We look for a crystal with a density of 4.10 g/cm³, within 0.10 g/cm³, among 11 crystals that contain aluminium, calculating one candidate after another with PBE in VASP 6.6.1.

The candidates and their known values of mean atomic mass are these:

```
candidate	structure	mean atomic mass (u)
Be2Al	P4_2/mmc	15
Al2BAs3	P3m1	48
AlIn3Sb2	P4/mmm	102
ScAlSbP3	P4/mmm	48
AlIn2	fluorite	86
Al2H	I4/mcm	18
Al3Si2F	P-3m1	26
Al15N15O	Cm	20
Al2GaAs3	P3m1	58
Hf3AlN4	Pm-3m	77
Al3GaSb4	Pmm2	80
```

For crystals that contain aluminium, past results indicate that the mean atomic mass and the density tend to rise together. A higher mean atomic mass therefore points to a higher density, which informs the next choice.

The first candidate is Al2BAs3, with a density of 3.93 g/cm³. To bring the value up, the next choice has a higher mean atomic mass: Al2GaAs3, at 58 u, giving 4.08 g/cm³. This is the crystal being sought, so the search ends here.